The goal is a volume per atom of 29.43 Å³ for GeSn (Imm2), with a tolerance of 0.10 Å³, and the setting we vary is the share of Ge replaced by Si. Each run is a PET-OMat-S calculation in UPET 0.3.1. We can only run the calculation at a fixed set of settings, namely 0, 25, 50, 75 and 100 %.

So first we try 75 %. That gives 28.35 Å³.

We're below the target, and from one run we can't see which way to go. The next run, at 100 %, gives 27.78 Å³.

A linear estimate from the last two points puts the target near 28 %. So we go to 25 %, the closest available setting, and get 29.42 Å³.

This result is within the tolerance, which ends the search.